This section determines the pressure at which LaIr3Si2 (P6/mmm) attains a lattice parameter c of 3.6698 Å, within 0.0020 Å, using PET-MAD-S 1.6 calculations carried out in UPET. Calculations are available at 0, 2.5, 5 and 7.5 GPa and at no other settings.

A first calculation is made at 7.5 GPa and returns 3.6324 Å.
So far the result is too low. It is known that pressure usually shortens the lattice parameters, and this points the search toward 2.5 GPa. The value there is 3.6561 Å.
A linear estimate from the last two results puts the target near −0.4 GPa. The closest setting that can be used is 0 GPa, where the result is 3.6694 Å.
This lies within the tolerance of the target, and the search ends after three runs.